The target is a formation energy of -0.882 eV/atom, within 0.100 eV/atom. The candidates are 10 crystals that contain titanium. Each run uses PBE in the unnamed plane-wave code on one candidate. The following table gives the mean atomic mass of each candidate, known beforehand.

| candidate | structure | mean atomic mass (u) |
|---|---|---|
| ZrTiO4 | P4/mmm | 34 |
| TiMoN2 | P6_3/mmc | 43 |
| TiMo2N3 | P-3m1 | 47 |
| Ca2TiSnO6 | Pmm2 | 34 |
| Ti3WSi8 | Amm2 | 46 |
| TiGe | zinc blende | 60 |
| Ti3Ni4 | R-3 | 54 |
| Ti2IrMoSi4 | Pm | 62 |
| ZrTi4V2N7 | R3m | 34 |
| Ca2ZrTiO6 | P4/mmm | 32 |

The choice of candidates is guided by earlier results. For crystals that contain titanium, those with a higher mean atomic mass mostly have a higher formation energy.

1. A first calculation for Ti2IrMoSi4 yields a formation energy of -0.510 eV/atom.
2. Too high a value calls for a lower mean atomic mass. The next candidate is TiGe, at 60 u. The result is 0.419 eV/atom.
3. The value for TiGe moved away from the target. This shows that the mean atomic mass is only part of the picture. The search proceeds. We are above the target, and a crystal with a lower mean atomic mass comes next: Ti3WSi8, at 46 u. Its result is -0.402 eV/atom.
4. This is above the target. The next crystal is TiMoN2, whose mean atomic mass of 43 u is lower. It gives -0.927 eV/atom.

The result matches the target of -0.882 eV/atom within the tolerance. The search ends with this crystal.